We run CP2K with optB88-vdW at several values of the biaxial strain in the (001) plane until the density of W4Te3Se2S3 (Pm) lies within 0.02 g/cm³ of 7.91 g/cm³. We restrict the calculations to the settings -1.5, 0, +1.5 and +3 %, since the setup admits no others.

Starting at 0 %, we find 8.03 g/cm³. So far the value is too high. We know that stretching a crystal usually lowers its density. The next run therefore uses +3 % and returns 7.79 g/cm³. A straight line through the two latest runs points to about +1.5 %. The closest available setting, +1.5 %, returns 7.90 g/cm³. This is close enough to the target of 7.91 g/cm³, and the protocol ends after three runs.